## Finding the biaxial strain in the (0001) plane at which AlGaSbAs (P3m1) reaches a target mean nearest-neighbour distance

We wanted to find the biaxial strain in the (0001) plane at which the mean nearest-neighbour distance of AlGaSbAs (P3m1) came to 2.5170 Å, within 0.0007 Å, and answered this with rSCAN calculations in GPAW. Runs could be carried out only at -1.5, -1, -0.5 and 0 %, so the search was restricted to these settings.

We began at 0 % and obtained 2.5214 Å. At this stage the value was too high. It is known that stretching a crystal usually moves its atoms apart. The search therefore continued with -1 %, and the result was 2.5119 Å. Drawing a straight line through the last two results, we estimated the target at about -0.46 %. We ran at -0.5 %, the nearest available setting, and obtained 2.5166 Å. With the result inside the tolerance around the target of 2.5170 Å, the search finished after three runs.